The aim is to find, among 9 crystals of two elements, a crystal whose band gap is 0.97 eV to within 0.04 eV. Candidates were calculated one after another using MS2 in VASP. All calculations start from structures relaxed with r2SCAN+D3(BJ).

The known mean atomic masses of the candidates are as follows.

| candidate | mean atomic mass (u) |
|---|---|
| NbSe2 (P6_3/mmc) | 84 |
| GaS (P6_3mc) | 51 |
| HfSe2 (CdI2 type) | 112 |
| TiO2 (R3m) | 27 |
| HfTe2 (CdI2 type) | 145 |
| MoSe2 (P6_3/mmc) | 85 |
| MoO2 (R3m) | 43 |
| WTe2 (Pmn2_1) | 146 |
| WO2 (R3m) | 72 |

Within crystals of two elements, the mean atomic mass and the band gap have mostly moved in opposite directions in earlier results, those with a higher mean atomic mass having a smaller band gap. The next candidate is chosen accordingly.

The value obtained for HfSe2, the starting candidate, is 0.64 eV. To raise the result, a candidate with a lower mean atomic mass is needed. MoSe2, at 85 u, gives 0.97 eV. Since the value is within the tolerance, this crystal is identified as the one sought, and no further candidates need to be examined.